### On the strain along [111] under uniaxial stress required for a given density of TaZn2 (cubic Laves)

For TaZn2 (cubic Laves), the strain along [111] under uniaxial stress is sought at which the density comes to 11.483 g/cm³, within 0.005 g/cm³. Each run is a calculation with PET-OMat-S in UPET. The set of settings at which calculations were possible is limited to -1, -0.5, 0, +0.5 and +1 %.

Calculated at 0 %, the value is 11.522 g/cm³. Given that the present result is too high, and given that stretching a crystal usually lowers its density, the appropriate next setting is +0.5 %. It gives 11.495 g/cm³.

The value approached the target without reaching it, so the setting is taken further, to +1 %, where the result is 11.468 g/cm³. The search ends without a suitable setting. Although 11.483 g/cm³ lies between the results for +0.5 % and +1 %, which are adjacent among the available settings, both fall outside the tolerance. Of these, +0.5 % comes closest, giving 11.495 g/cm³, and a straight line between the two results would reach the target near +0.72 %.